For Cd2Ag4GeSnS8 (Pm), the pressure giving a band gap of 0.49 eV within 0.01 eV is sought by calculation (PBEsol, VASP 6.6.1). The calculations can be done at 0, 1.5, 3 and 4.5 GPa and at no other settings.

The first calculation, at 0 GPa, yields 0.36 eV. The starting setting was the end of the available range, and its value was too low. The search can move in one direction only. Next: 1.5 GPa, giving 0.40 eV. A straight line through the last two runs reaches the target at about 4.9 GPa. Nearest available setting 4.5 GPa: 0.49 eV. That meets the target 0.49 eV within tolerance. Search stopped after three runs.

Each of the runs above appears in the following table, earliest first.

```json
[
  {"pressure (GPa)": 0, "band gap (eV)": 0.36},
  {"pressure (GPa)": 1.5, "band gap (eV)": 0.40},
  {"pressure (GPa)": 4.5, "band gap (eV)": 0.49}
]
```